Finding which of the 9 crystals of space group I-4 has a longitudinal speed of sound of 5.3 km/s, within 0.1 km/s, meant calculating the candidates one after the other, which I did with PET-OMAD-S in UPET.

Earlier calculations give the volume per atom for every candidate, and I have collected these in the following table.

```
candidate   volume per atom (Å³)
HfSnSe4                    30.53
AlGaCdS4                   22.10
GaInAg2Te4                 31.58
Al2HgS4                    22.10
Ga2CdS4                    22.20
Li2AlGaTe4                 29.37
Cd2SiGeP4                  21.51
In2CuAgTe4                 31.42
Sc2CdSe4                   28.79
```

Earlier results for crystals of space group I-4 show that those with a larger volume per atom mostly have a lower longitudinal speed of sound, and I used this to guide the choice.

1. To begin with I took Ga2CdS4, which gave 4.1 km/s.
2. Being too low, the result pointed to a crystal with a smaller volume per atom. That was Cd2SiGeP4, at 21.51 Å³, with a result of 5.3 km/s.

That makes this crystal the one being looked for, and the search stops here.